### Identification of a crystal with a specified mean nearest-neighbour distance among crystals of space group Im-3m

The search concerns which of 10 crystals of space group Im-3m has a mean nearest-neighbour distance of 2.60 Å to within 0.02 Å. Candidates are evaluated one by one using LDA in GPAW. The mean atomic mass of each candidate, known beforehand, is listed below.

```
candidate  mean atomic mass (u)
NbAu7                    183.96
Sc3Al4Ni                  37.69
Se3S                      67.24
Al4NiPt3                  93.98
MnGa4                     66.77
ScAl4Ni3                  41.12
SeS3                      43.79
MoF6                      29.99
Mn4Ni3Pd                  62.78
Mn4Hg3Pd                 115.99
```

Candidates are selected on the basis that, for crystals of space group Im-3m, earlier results mostly link a higher mean atomic mass with a larger mean nearest-neighbour distance.

The first candidate, MoF6, yields a mean nearest-neighbour distance of 1.81 Å. As the result is too low, Mn4Hg3Pd is calculated next, its mean atomic mass of 115.99 u being higher. It yields 2.71 Å. A straight line through the last two results places the target at a mean atomic mass of about 105.48 u. Of the remaining candidates, Al4NiPt3 (93.98 u) lies closest and gives 2.60 Å. The target of 2.60 Å is thus met by this crystal, and no further candidates were examined.